**Screening crystals that contain gallium for a target band gap**

The target was a band gap of 2.4 eV, within 0.1 eV. The candidates were 14 crystals that contain gallium. I calculated one at a time, with PBEsol in Quantum ESPRESSO.

These are the known mean atomic masses of the candidates:

| candidate | structure | mean atomic mass (u) |
|---|---|---|
| Sc2GaN3 | Pm | 33.6 |
| Mn2GaNiN | P4/mmm | 50.5 |
| Ga2In3As3P2 | R3m | 77.1 |
| AlGa7N8 | P3m1 | 39.2 |
| Ga2S3 | Cc | 47.1 |
| Al2Ga6AsP7 | P3m1 | 47.8 |
| Ga3In2Sb5 | I-4m2 | 104.8 |
| Sc3AlGaN5 | I4mm | 30.2 |
| GaBSbP | Pmm2 | 58.3 |
| Zr2GaAuO6 | Pmm2 | 54.5 |
| ScAl6GaN8 | F-43m | 24.3 |
| Y2Al2Ga3N7 | R3m | 38.5 |
| Al2GaBSb4 | P3m1 | 77.7 |
| Al2Ga3Sb4N | Imm2 | 76.4 |

For crystals that contain gallium, earlier results show a clear trend. A higher mean atomic mass usually means a smaller band gap. So I picked candidates with that in mind. GaBSbP came first, with a result of 0.0 eV. Too low. Next was ScAl6GaN8, with a lower mean atomic mass of 24.3 u. The result was 3.3 eV. A straight line through the two latest results hits the target at a mean atomic mass of about 33.6 u. The best match left is Sc2GaN3, at 33.6 u, and it gave 2.4 eV. This one fits, so I stopped here.